## Which of the crystals that contain germanium has the wanted minimum direct gap

Problem: which of 9 crystals that contain germanium has a minimum direct gap of 1.411 eV, to within 0.100 eV? We calculate the minimum direct gap with LDA in GPAW, one candidate at a time. Previous calculations have already given the mean nearest-neighbour distance of all candidates, summarised below.

| candidate | mean nearest-neighbour distance (Å) |
|---|---|
| Si2GeN4 (Pm) | 1.749 |
| GeC (R-3m) | 1.766 |
| HfSiGePbO8 (P-1) | 1.862 |
| GeO2 (P3_121) | 1.755 |
| Si3Ge (R-3m) | 2.355 |
| ZnGeP2 (I-42d) | 2.318 |
| Al4GeSb2Se (I-42m) | 2.504 |
| GeS2 (CdI2 type) | 2.393 |
| Si3Ge3N8 (Pm) | 1.764 |

Among crystals that contain germanium, a larger mean nearest-neighbour distance has so far mostly gone with a smaller minimum direct gap. This guides the choice of the next candidate.

Starting with Si3Ge3N8, we find a minimum direct gap of 3.483 eV. The value exceeds the target, so ZnGeP2, with a larger mean nearest-neighbour distance of 2.318 Å, comes next and gives 1.179 eV. As the value falls short of the target, the next candidate is chosen with a smaller mean nearest-neighbour distance. This is HfSiGePbO8 (1.862 Å), which yields 1.387 eV. The search ends here, since this is the crystal we wanted.